**Search among crystals of space group P3m1 for a specified electron mean free path at 300 K**

This section describes a search among 9 crystals of space group P3m1 for an electron mean free path at 300 K of 2.94 nm (tolerance 0.40 nm). Candidates were calculated sequentially with PBEsol in the unnamed code. The Fermi velocity of each candidate, as known from earlier calculations, is listed in the table below.

<table>
<tr><th>candidate</th><th>mean Fermi velocity (×10⁵ m/s)</th></tr>
<tr><td>NbVN2</td><td>2.8</td></tr>
<tr><td>AgRh</td><td>3.4</td></tr>
<tr><td>TaMoAsC</td><td>3.1</td></tr>
<tr><td>WMoSiC</td><td>4.5</td></tr>
<tr><td>HfMoSi</td><td>4.2</td></tr>
<tr><td>InNiAuSn</td><td>7.6</td></tr>
<tr><td>TaVN</td><td>4.8</td></tr>
<tr><td>Al2CuAg</td><td>8.6</td></tr>
<tr><td>Ti2AlAg</td><td>2.6</td></tr>
</table>

For crystals of space group P3m1, earlier calculations indicate that the electron mean free path at 300 K is mostly longer where the Fermi velocity is higher. This relation informed the order in which candidates were examined.

The first calculation, for HfMoSi, yields an electron mean free path at 300 K of 3.97 nm. As the result exceeds the target, we turned to TaMoAsC, whose Fermi velocity is lower (3.1 ×10⁵ m/s). The calculated value is 4.94 nm. For TaMoAsC, the value departs from the target instead of approaching it. The Fermi velocity alone therefore does not account for the trend. Being above the target, this result points to a lower Fermi velocity. Ti2AlAg, with 2.6 ×10⁵ m/s, was therefore calculated next and gives 2.89 nm. Its value matches the target of 2.94 nm within the tolerance, so this is the crystal being looked for.